At which biaxial strain in the (001) plane does the density of BaSrHfTiO6 (F-43m) reach 6.76 g/cm³, within 0.01 g/cm³? We answer this with MACE-MPA-0 calculations in MACE. In this exercise, calculations are limited to -2.25, -1.5, -0.75 and 0 %.

At 0 %, the first calculation gives 6.69 g/cm³. At this point the result is too low, and stretching a crystal usually lowers its density. The search therefore continues with -1.5 %, which yields 6.83 g/cm³. Fitting a straight line through the last two runs gives about -0.75 % for the target. The next run is therefore at -0.75 %, the nearest available setting, and gives 6.76 g/cm³. This is within the tolerance, so the search ends here.